The search looks among 15 crystals of four elements for one with an effective hole mass of 2.9 mₑ ± 0.1 mₑ. Candidates are calculated one by one with vdW-DF-cx in SIESTA 5.4.2. Earlier calculations give the minimum direct gap of each candidate, listed below.

```
candidate   structure  minimum direct gap (eV)
Sc2GaInS6          R3                      1.7
GeSb2Te3Se        R3m                      0.4
LaYAl2Se6         R32                      0.7
Mg2Zn3CdO6         Cm                      1.2
Li2ZnSnS4         I-4                      2.1
Sc2GaInSe6         R3                      1.1
GaIn3Se3S        P3m1                      0.3
AlBAsN          P-6m2                      0.7
LiZrAlPd        F-43m                      0.9
InBAsN          P-6m2                      0.8
Sr2TaBiO6         R-3                      2.4
Sc2GaInO6          R3                      3.0
HfTi3N4Cl4       Cmm2                      0.8
AlGa2SbAs2         Cm                      0.4
GaAsP2S6           R3                      1.1
```

Earlier results show a trend for crystals of four elements. Those whose minimum direct gap is larger mostly have a larger effective hole mass, and this guides the selection.

1. For GaAsP2S6, the first candidate, the effective hole mass comes out at 0.9 mₑ.
2. That is too low, so a crystal with a larger minimum direct gap comes next: Sc2GaInO6, with a minimum direct gap of 3.0 eV. It gives 2.9 mₑ.

Result: Sc2GaInO6, with 2.9 mₑ, meets the target of 2.9 mₑ.